The question was which pressure brings the Poisson's ratio of NiSi2 (fluorite) to 0.3678, give or take 0.0010. I answered it with PBEsol runs in Quantum ESPRESSO. The calculations can only be done at 0, 4, 8, 12 and 16 GPa, so those are the values to pick from.

I began with a run at 0 GPa. It came out at 0.3530. My first run was at an end of the range. The value came out too low. That leaves settings on one side only, so I moved to 8 GPa. It gives 0.3683. So 8 GPa does it, with 0.3683. In total I needed two runs.